### Screening films that contain selenium by surface energy

Using r2SCAN in VASP 6.6.1, we calculate the surface energy of 10 films that contain selenium one at a time until one comes to 0.208 J/m², within 0.009 J/m².

Earlier calculations provide the mean nearest-neighbour distance of every candidate. We collect them in the following table.

| candidate | crystal structure | film | mean nearest-neighbour distance (Å) |
|---|---|---|---|
| Cd2HgTe2Se(11-20) | P3m1 | 9.0 Å | 2.70 |
| ZnBeCdSe3(11-20) | P3m1 | 4.0 Å | 2.30 |
| ZnHgTeSe(11-20) | R3m | 6.5 Å | 2.51 |
| BeSe(110) | zinc blende | 3.6 Å | 2.13 |
| GaAgSe2(110) | I-42d | 8.4 Å | 2.43 |
| CdHgSeS(11-20) | P3m1 | 6.4 Å | 2.51 |
| Cd2Pb3Se5(010) | C2/m | 6.0 Å | 2.77 |
| CdPbSe2(10-10) | P6_3mc | 11.0 Å | 2.71 |
| Pb5Se2S3(11-20) | R-3m | 4.2 Å | 2.75 |
| PdSe(11-20) | NiAs type | 5.7 Å | 2.53 |

To choose the next candidate, we rely on a trend seen in earlier results for films that contain selenium: a larger mean nearest-neighbour distance mostly comes with a lower surface energy.

The first candidate is Cd2Pb3Se5(010), and its surface energy comes out as 0.174 J/m². The result is below the target, so we pick a crystal with a smaller mean nearest-neighbour distance. CdPbSe2(10-10), at 2.71 Å, gives 0.191 J/m². From the last two results, a straight line reaches the target at a mean nearest-neighbour distance of about 2.65 Å. We take Cd2HgTe2Se(11-20) (2.70 Å), the nearest remaining candidate, and get 0.207 J/m². This crystal meets the target of 0.208 J/m² within the tolerance, which ends the search after three runs.